Which pressure yields a volume per atom of 21.5 Å³ (within 0.1 Å³) for SnS2 (CdI2 type)? We answer with PBE+D3(BJ) calculations in VASP. Only 0, 1.5, 3, 4.5 and 6 GPa are available as settings for the runs.

The first run, at 3 GPa, gives 20.9 Å³. The current result is too low. We use the fact that pressure lowers the volume per atom and choose 0 GPa as the next setting. This run gives 22.5 Å³. Through the last two results, a straight line hits the target near 1.9 GPa. At 1.5 GPa, the nearest setting we can use, we get 21.5 Å³. This matches the target 21.5 Å³ within the tolerance, so no further run is needed. The search uses three runs.

Here are all the runs from the steps above, listed in the order in which they run.

```
pressure (GPa)  volume per atom (Å³)
3                               20.9
0                               22.5
1.5                             21.5
```